Dependence of the work function of NbN (WC type) on thickness of a film with (11-20) faces

Question: at which thickness of a film with (11-20) faces does the work function of NbN (WC type) reach 3.867 eV, within 0.010 eV? The answer is obtained from PBEsol calculations in VASP. Calculations are available only at 4.4, 5.9, 7.3 and 8.8 Å.

The first run, at 7.3 Å, gives 4.123 eV. This is too high. The direction of the dependence is not yet known, so a second run is made at 4.4 Å. It gives 3.869 eV. The deviation from the target 3.867 eV is within the tolerance, so the search stops here.